The aim is to find the share of Ti replaced by Hf at which ZrTi3O8 (C222) has a mean nearest-neighbour distance of 2.0328 Å (within 0.0040 Å), using PBE+U calculations carried out with SIESTA 5.4.2. Runs are restricted to 0, 33.3, 66.7 and 100 %.

At 0 %, the initial value is 1.9855 Å. At the outermost setting the value already fell short of the target, which leaves settings on one side only. Of these, 33.3 % is run next, with a result of 1.9925 Å. Moving in the same direction but further, to 66.7 %, yields 2.0354 Å. That is close enough to 2.0328 Å, and the search concludes after three runs. By interpolation, the setting that gives exactly 2.0328 Å is close to 64.7 %.

The table below collects every run from the preceding text, in the order of execution.

\begin{tabular}{lr}
\hline
share replaced (\%) & mean nearest-neighbour distance (Å) \\
\hline
0 & 1.9855 \\
33.3 & 1.9925 \\
66.7 & 2.0354 \\
\hline
\end{tabular}